The aim is to find the share of S replaced by Te for which Zn4SeS3 (Amm2) has a volume per atom of 19.04 Å³, to within 0.30 Å³. Calculations with LDA, carried out in SIESTA 5.4.2, serve this purpose. Only the settings 0, 33.3, 66.7 and 100 % are accessible to calculation.

At 33.3 %, the first run produces a value of 21.19 Å³.

The result lies above the target. Since one run alone does not show which way to go, a further calculation follows at 0 %. It yields 19.20 Å³.

The target is thereby reached within the tolerance, and the search closes after two runs.